Finding among crystals that contain boron a crystal with a given volume per atom

The target is a volume per atom of 5.8 Å³, within 0.4 Å³, and the candidates are 11 crystals that contain boron. Calculations with PBEsol in the unnamed plane-wave code are run for one candidate after another.

Each candidate's mean atomic mass is already known. The table below lists these values.

```
candidate  structure  mean atomic mass (u)
Ru2B3       P6_3/mmc                    47
AlB2SbAs2       P3m1                    53
BC2N          P222_1                    12
B5As2P2N         R3m                    28
TaB2        I4_1/amd                    68
BSb         wurtzite                    66
HfTiB2        P4/mmm                    62
FeCoB           Ima2                    42
CoB             Pnma                    35
YB2C2         P4/mbm                    27
ScGa2B3N6         Cm                    25
```

Earlier results for crystals that contain boron show that those with a higher mean atomic mass mostly have a larger volume per atom. The next candidate is chosen with this in mind. For the first candidate, Ru2B3, the calculation gives 9.2 Å³. The result is above the target. The search therefore moves to a crystal with a lower mean atomic mass, B5As2P2N (28 u), which gives 11.3 Å³. The result for B5As2P2N moved away from the target, against the rule of thumb, so the mean atomic mass is not all that decides the outcome. The search continues. Because the value is too high, the search turns to BC2N, which has a lower mean atomic mass (12 u). The calculation gives 5.8 Å³. The search is complete after three runs, because this crystal matches the target within the tolerance.